Which of 10 crystals that contain nitrogen has an effective electron mass of 0.111 mₑ, within 0.010 mₑ? Runs with r2SCAN in the unnamed code test one candidate at a time. For each candidate, earlier calculations provide the minimum direct gap. These values are listed below.

| candidate | minimum direct gap (eV) |
|---|---|
| Ga5In3N8 (P3m1) | 0.74 |
| Sn2Pb2N3F3 (Pmmm) | 0.36 |
| Ga7BN8 (Pm) | 2.66 |
| Sc3InN4 (P-6m2) | 1.71 |
| Ga2InBN4 (P3m1) | 1.26 |
| Y2Sc5AlN8 (P4/mmm) | 0.52 |
| Al2InN3 (P6_3mc) | 1.72 |
| Zr2SN2 (P6_3/mmc) | 1.97 |
| CuCNO (Cm) | 2.81 |
| InAlN2 (P-3m1) | 1.89 |

The choice uses a trend seen before in crystals that contain nitrogen. Crystals of this kind with a larger minimum direct gap mostly have a larger effective electron mass.

1. Start with Ga7BN8. The run gives 0.222 mₑ.
2. The last result is too high, so the search moves to a smaller minimum direct gap. Zr2SN2 (1.97 eV) gives 0.428 mₑ.
3. Zr2SN2 moved the value away from the target, against the rule of thumb. The minimum direct gap alone does not decide the result. The search continues. Since the value is above the target, Ga2InBN4 follows, with its smaller minimum direct gap of 1.26 eV. It gives 0.198 mₑ.
4. A straight line through the last two results puts the target at a minimum direct gap of about 0.99 eV. Of the candidates left, Ga5In3N8 comes nearest with 0.74 eV, and it gives 0.109 mₑ.

This crystal meets the target. The search is complete.